I looked for the biaxial strain in the (100) plane at which the volume per atom of CoGeSnO4 (Pm) hits 16.88 Å³ (tolerance 0.08 Å³), using PET-OMat-S in UPET. Runs are only available at -3.6, -2.4, -1.2 and 0 %.

I started at -1.2 % and got 17.32 Å³. The value is too high, and since stretching a crystal usually gives it more volume, the next run uses -2.4 %. It gives 17.11 Å³. The last two runs, joined by a straight line, put the target near -3.7 %. The closest available, -3.6 %, gives 16.73 Å³. Neither -3.6 % nor -2.4 % gets within the tolerance of the target, although 16.88 Å³ lies between their results and no setting exists between them. -3.6 % is closest with 16.73 Å³, and interpolating between the two gives about -3.1 %.